Which pressure gives Cs2CaSnBr6 (P4/mmm) a mean nearest-neighbour distance of 3.0653 Å, allowing 0.0040 Å? The answer comes from calculations with rev-vdW-DF2, run in CP2K. Runs can only be done at 0, 0.5, 1 and 2 GPa. Nothing in between is available.

At 0 GPa, the first calculation yields 3.1086 Å. The value so far is too high. Since pressure usually brings the atoms closer together, the next run moves to 0.5 GPa, which gives 3.0866 Å. Joining the last two results by a straight line gives about 0.98 GPa for the target. At 1 GPa, the nearest setting, the result is 3.0667 Å. This lies within the tolerance, and the search ends.

For reference, the runs are collected here in the order in which they were carried out.

| pressure (GPa) | mean nearest-neighbour distance (Å) |
|---|---|
| 0 | 3.1086 |
| 0.5 | 3.0866 |
| 1 | 3.0667 |